**Which of the crystals of space group C2/m has the mean nearest-neighbour distance we want**

We have 11 crystals of space group C2/m and want one whose mean nearest-neighbour distance is 2.489 Å, give or take 0.030 Å. We calculate the mean nearest-neighbour distance for one candidate after another with PBEsol in VASP. We already know the mean atomic mass of every candidate, so we list it here:

| candidate | mean atomic mass (u) |
|---|---|
| La2FeCoO6 | 48.86 |
| InCo2 | 77.56 |
| TaNbV2C4 | 52.97 |
| Ti2NbN3 | 38.44 |
| Al4CuSnO8 | 29.87 |
| TiAl6W | 49.20 |
| K2BiSbTe4 | 114.92 |
| RbKTa2O6 | 58.25 |
| Al2InN3 | 35.13 |
| Hf2NbGeO8 | 54.21 |
| Cr2Al2C3 | 27.71 |

We lean on a trend from earlier results. In crystals of space group C2/m, the ones with a higher mean atomic mass mostly show a larger mean nearest-neighbour distance, and that tells us where to look.

We try TaNbV2C4 first and find 2.125 Å. The result is below the target, so we go for a higher mean atomic mass. With InCo2, at 77.56 u, we get 2.508 Å. Here we find it: this is the crystal we are after.